# Screening of crystals of space group P2/c by minimum direct gap

Among 10 crystals of space group P2/c, one with a minimum direct gap of 1.786 eV, within 0.100 eV, was sought. Each candidate was calculated in turn with PBE+D3(BJ) in VASP 6.6.1. The table below lists the mean nearest-neighbour distance of each candidate, taken from earlier calculations.

```
candidate,mean nearest-neighbour distance (Å)
ZrI4,2.78
HfI4,2.76
ZrBr4,2.55
Zn2SO4,1.67
ZrPtSe4,2.57
SnCl4,2.41
HfF4,2.11
ZrCl4,2.40
TiCl4,2.26
ReCl4,2.34
```

Earlier results for crystals of space group P2/c showed that those with a larger mean nearest-neighbour distance mostly had a smaller minimum direct gap. This guided the choice of candidates.

First, HfI4 was calculated: 2.079 eV.

Since the value exceeded the target, ZrI4, with its larger mean nearest-neighbour distance of 2.78 Å, was taken next, giving 1.792 eV.

The crystal sought had been found, after two runs.